The question was which of 16 crystals of space group P2/m that contain oxygen comes to a bulk modulus of 60 GPa, within 8 GPa. I calculated the bulk modulus one candidate at a time with MACE-MPA-0+D3(BJ) in MACE.

For each candidate, the volume per atom is known from earlier calculations. Here they are:

| candidate | volume per atom (Å³) |
|---|---|
| ZrSi2GeO8 | 9.492 |
| LiCu7O4 | 12.655 |
| BaSrAs4O12 | 13.273 |
| SrCaLi8B4O12 | 10.316 |
| ZrSi3O8 | 9.078 |
| ZnCdH4O4 | 9.161 |
| Si3SnO8 | 8.972 |
| BaSrBi4O12 | 17.175 |
| ScInCu2O4 | 13.441 |
| BaSrP4O12 | 11.310 |
| Si2GeSnO8 | 9.371 |
| TiSi3O8 | 8.512 |
| Si3GeO8 | 8.348 |
| GaInCu2O4 | 12.597 |
| Mg4ZrSnO8 | 11.492 |
| TlCu7O4 | 14.111 |

For crystals of space group P2/m that contain oxygen, earlier results show the volume per atom and bulk modulus mostly move in opposite directions: where the volume per atom is larger, the bulk modulus is mostly lower. That guided the choice.

My first choice was TlCu7O4, and its bulk modulus turned out to be 72 GPa. That is too high, so next I took a crystal with a larger volume per atom: BaSrBi4O12, whose volume per atom is 17.175 Å³. It gave 64 GPa. This is therefore the crystal the search was meant to find, reached after two runs.